The question for ZrSe2 (CdI2 type) is at which biaxial strain in the plane normal to [001] its pressure reaches -2.0 GPa, within 0.2 GPa. We answer it with PBEsol calculations in the unnamed code. We can run the calculations at -3.7, +0.59, +2.49 and +3.21 % and at no other settings.

The first run, at +0.59 %, gives -0.5 GPa. So far the result is too high. We know that stretching a crystal lowers the pressure in it, so that points to +2.49 % as the next setting. It gives -2.1 GPa.

The search ends here, since this is within the tolerance. Total: two runs. Interpolated between runs, the setting for exactly -2.0 GPa comes to about +2.371 %.